This search looks among 10 crystals of space group R-3 for one with a band gap of 1.10 eV, within 0.10 eV. Candidates are calculated one by one with PBEsol in VASP. Earlier calculations report the formation energy for all candidates. The values are collected in the following table.

| candidate | formation energy (eV/atom) |
|---|---|
| NaTaO3 | -2.6998 |
| La3Ir2 | -0.6222 |
| LuSbO3 | -2.4252 |
| Mo6PbS8 | -0.7585 |
| LiBiCl6 | -0.8427 |
| InCu3S3 | -0.2887 |
| La2FeBiO6 | -2.3219 |
| Li2VBiS6 | -0.5002 |
| ZrWH2O6 | -2.0104 |
| MgMnO3 | -2.2437 |

Earlier results for crystals of space group R-3 show a trend. Those with a higher formation energy mostly have a smaller band gap. We use this to guide the choice.

La3Ir2 is the first candidate. It gives 0.00 eV.

The result is below the target. The next choice is Mo6PbS8, with a lower formation energy of -0.7585 eV/atom. It gives 0.00 eV.

This is under the target. Next is LiBiCl6, with a lower formation energy of -0.8427 eV/atom. The result is 0.73 eV.

Too low. A crystal with a lower formation energy is next. ZrWH2O6 has -2.0104 eV/atom and gives 2.05 eV.

The search ends without a match. From the results so far and the search rule, the wanted crystal should have a formation energy between -2.0104 eV/atom and -0.8427 eV/atom. No untried candidate lies in that range. The closest result was that of LiBiCl6, at 0.73 eV.